Finding the pressure that gives W (bcc) the wanted entropy at 298 K

Goal: an entropy at 298 K of 31.90 J/(K·mol of atoms) for W (bcc), within 0.05 J/(K·mol of atoms), by tuning the pressure. Calculations: PBEsol in Quantum ESPRESSO. My runs have to be done at one of 0, 2, 4 and 8 GPa.

Starting at 0 GPa, I get 32.82 J/(K·mol of atoms). My starting point was already at the end of the range, and the result there was too high. That leaves only one direction to go, so the next run was 4 GPa, which gave 32.35 J/(K·mol of atoms). The linear estimate from the last two runs is about 7.8 GPa. I used 8 GPa, the closest setting, and got 31.87 J/(K·mol of atoms). Good enough: the result is within tolerance, and I made three runs in total.